Candidates: 12 films with (11-20) faces. Target electron affinity: 4.438 eV, within 0.050 eV. Method: LDA in GPAW, one candidate at a time. The geometries are PBEsol-relaxed.

Known values of the band gap, from earlier calculations, are as follows:

| candidate | crystal structure | film | band gap (eV) |
|---|---|---|---|
| BeGeAsP(11-20) | R3m | 3.8 Å | 1.1 |
| MgGeN2(11-20) | P3m1 | 9.6 Å | 0.8 |
| KZnP(11-20) | – | 8 Å, K at the surface | 1.2 |
| In2SbAs(11-20) | R3m | 4.4 Å | 1.2 |
| Zn2HgTe3(11-20) | P3m1 | 8.8 Å | 1.2 |
| GaCuS2(11-20) | P3m1 | 3.7 Å | 2.0 |
| CdZnS2(11-20) | P3m1 | 7.9 Å | 2.0 |
| AlBN2(11-20) | – | 7 Å, Al at the surface | 1.9 |
| Ga3AsP2(11-20) | P3m1 | 7.8 Å | 1.1 |
| B4PN3(11-20) | P3m1 | 5.4 Å | 1.0 |
| MgZnSe2(11-20) | P3m1 | 8.2 Å | 2.3 |
| AlInSbAs(11-20) | P3m1 | 6.5 Å | 0.7 |

The choice is guided by earlier results for films with (11-20) faces. There, a larger band gap usually means a smaller electron affinity. Candidate one is GaCuS2(11-20). Result: 3.811 eV. The value lies below the target. A candidate with a smaller band gap is needed. KZnP(11-20), at 1.2 eV, gives 2.729 eV. Against expectation, KZnP(11-20) moved the result away from the target. The band gap does not explain everything. As the result falls short of the target, we turn to a crystal with a smaller band gap, namely AlInSbAs(11-20) (0.7 eV), which yields 4.466 eV. The result matches 4.438 eV. This crystal is the answer.